Finding the pressure that gives Si5GeN8 (R-3m) a wanted lattice parameter c

At which pressure does the lattice parameter c of Si5GeN8 (R-3m) reach 13.587 Å, within 0.005 Å? We answer this with PET-OMat-S calculations in UPET 0.3.1. Keep in mind that runs can be done at 0, 1.5, 3 and 6 GPa and nowhere in between.

The search begins at 0 GPa, which gives 13.682 Å. The value is too high. Since pressure usually shortens the lattice parameters, the next setting to try is 1.5 GPa, which gives 13.658 Å. Draw a straight line through the last two results: it hits the target near 5.9 GPa. The nearest setting we can use is 6 GPa, and it gives 13.589 Å. This meets the target within the tolerance, and the search ends.